Finding the share of Al replaced by Ga that gives Al2Ru (Fddd) the wanted density

I want to find the share of Al replaced by Ga at which Al2Ru (Fddd) has a density of 8.7 g/cm³, to within 0.1 g/cm³. The runs use TM in VASP. The setup allows runs at 0, 25, 50 and 75 %, with no settings in between or beyond these.

Starting at 25 %, the calculation gives 7.1 g/cm³. This is below the target. To see how the value responds, I run at 50 % as well and get 8.0 g/cm³.

A linear estimate from the last two points puts the target near 69 %. I run at 75 %, the closest setting, and get 8.8 g/cm³. With this result inside the tolerance, the search is complete after three runs.

For reference, here are all of these runs in the order they were carried out.

| share replaced (%) | density (g/cm³) |
|---|---|
| 25 | 7.1 |
| 50 | 8.0 |
| 75 | 8.8 |